Question: at which share of Ga replaced by Zn does the lattice parameter b of AlGa3PN3 (Cm) reach 3.31 Å, within 0.01 Å? Calculations with PET-OMat-S in UPET 0.3.1 answer it. Runs can be made only at 0, 5.56, 8.33 and 16.67 %. Settings in between cannot be run.

A first calculation at 8.33 % yields 3.28 Å. The result is below the target. To find the direction, a second run is made at 5.56 %. Result: 3.31 Å. The tolerance is met. The search stops here.